The aim is to find the pressure at which Zr3HfO8 (Pmmm) has a lattice parameter c of 7.182 Å to within 0.004 Å. Each run is a PBE calculation in GPAW. The accessible settings are limited to 0, 3, 6 and 9 GPa.

The search begins at 6 GPa, with a result of 7.157 Å. Because pressure usually shortens the lattice parameters, a value that is too low points to 0 GPa as the next setting. That run gives 7.213 Å. By a linear estimate, the target lies at about 3.3 GPa. The next run uses 3 GPa, the nearest available, and gives 7.184 Å. With the result this close to 7.182 Å, within the tolerance, no further runs are needed. The search took three runs.